Biaxial strain in the (10-10) plane as a handle on the volume per atom of Mg2Pt3O8 (R-3m)

At which biaxial strain in the (10-10) plane does the volume per atom of Mg2Pt3O8 (R-3m) come to 11.852 Å³, within 0.020 Å³? Calculations with PBEsol in VASP answer this. The settings that can be run are 0, +1, +2 and +3 %, and nothing in between.

The search begins at +3 %, which gives 12.157 Å³.
So far the result is too high, and it is known that stretching a crystal usually gives it more volume. The search therefore continues with +2 % and obtains 12.008 Å³.
From a linear estimate based on the last two runs, the target lies near +1.0 %. The closest setting we can use is +1 %, giving 11.860 Å³.
This result lies within the tolerance, and the search ends here.